**Finding a target density among crystals that contain zirconium**

Which of 10 crystals that contain zirconium has a density of 4.4 g/cm³, within 0.1 g/cm³? The density is calculated with PBE in VASP, one candidate at a time.

The mean atomic mass of each candidate is already known. The table lists it.

```
candidate          mean atomic mass (u)
Zr2PdO6 (Fm-3m)                   42.76
CaZr2N3 (P6/mmm)                  44.09
ZrAl5N6 (P-3m1)                   25.85
ZrSi7 (P-6m2)                     35.98
BaZrO3 (P-6m2)                    55.31
Zr4Si3 (P6/mmm)                   64.16
ZrAs3 (Fm-3m)                     79.00
Zr3PdSe4 (P4/mmm)                 87.00
MgZr2H6 (P-3m1)                   23.64
Ca2ZrN2 (R-3m)                    39.88
```

Among crystals that contain zirconium, earlier results link a higher mean atomic mass to a higher density in most cases. This guides the search.

We start with Zr2PdO6. The calculated density is 6.7 g/cm³. This lies above the target. We therefore try MgZr2H6, whose mean atomic mass is lower, at 23.64 u. Its result is 4.4 g/cm³. This is the crystal that was sought.